Screening crystals that contain niobium for a target formation energy

The aim is to find, among 13 crystals that contain niobium, one with a formation energy of −1.349 eV/atom, to within 0.090 eV/atom. The formation energy is calculated with PBEsol in ABINIT, one candidate at a time. Each candidate's mean atomic mass is known in advance:

| candidate | structure | mean atomic mass (u) |
|---|---|---|
| NbVO4 | Cm | 35 |
| Ta2NbN3 | P-62m | 83 |
| KCaHfNbO6 | F-43m | 45 |
| Ba2ScNbSe6 | Fm-3m | 89 |
| NbWC2 | P-6m2 | 75 |
| Nb2CN | P-6m2 | 53 |
| Hf2TiNbN4 | Cmmm | 69 |
| Nb3C2 | P6_3/mmc | 61 |
| Li2NbSbO6 | R-3 | 32 |
| Nb3VN4 | P-6m2 | 48 |
| TiTa2NbC4 | R3m | 69 |
| LiNbO3 | R-3 | 30 |
| Nb2O5 | Pmm2 | 38 |

In crystals that contain niobium, as earlier results show, a higher formation energy mostly accompanies a higher mean atomic mass. The search uses this as a guide. The search starts with Nb2O5, which gives −2.668 eV/atom. That is too low. The next candidate has a higher mean atomic mass: TiTa2NbC4 (69 u), which gives −0.765 eV/atom. Drawing a straight line through the last two points gives a mean atomic mass of roughly 59 u. Nearest among the rest is Nb3C2 (61 u), yielding −0.418 eV/atom. Against the rule of thumb, Nb3C2 lands further from the target. The mean atomic mass alone does not decide the outcome, and the search goes on. As the value is above the target, KCaHfNbO6 is chosen next for its lower mean atomic mass of 45 u. It yields −2.970 eV/atom. The straight line through the two latest results meets the target at a mean atomic mass near 55 u. The next candidate, Nb2CN (53 u), returns −0.970 eV/atom. A linear estimate from the last two results places the target near a mean atomic mass of 51 u. The closest remaining candidate is Nb3VN4, at 48 u, which gives −1.306 eV/atom. The result is close enough to the target, and the search among crystals stops here.